Crystals that contain aluminium: matching a target basal-plane Drude plasma energy

The task is to find which of 13 crystals that contain aluminium has a basal-plane Drude plasma energy of 3.48 eV, within 0.10 eV. The basal-plane Drude plasma energy is calculated for one candidate at a time, with PBE in VASP 6.6.1.

Earlier calculations supply the Fermi velocity. The table gives it for every candidate.

```
candidate         mean Fermi velocity (×10⁵ m/s)
TiAl2Ag (R3m)                               2.90
TiTaAl2 (P4/mmm)                            4.75
AlCuPt (P3m1)                               6.93
AlCo3 (P-3m1)                               2.48
AlMoN2 (P3m1)                               2.27
AlCu (P4/nmm)                               8.93
NbAl (I4_1/amd)                             4.29
TiAl3 (I4/mmm)                              4.54
MnAl (P4/mmm)                               4.63
TiAl2Ag (P3m1)                              2.31
AlWN2 (P3m1)                                2.37
Al3Co (R-3m)                                5.20
TiAlCoCu (P4mm)                             2.81
```

Among crystals that contain aluminium, a higher Fermi velocity mostly goes with a higher basal-plane Drude plasma energy. Earlier results show this. The choice of candidate follows from it.

A first calculation for Al3Co gives 6.37 eV. This lies above the target. The search moves to a lower Fermi velocity. The candidate is AlMoN2 (2.27 ×10⁵ m/s), and it gives 3.50 eV. That is the crystal looked for. No further candidates are needed.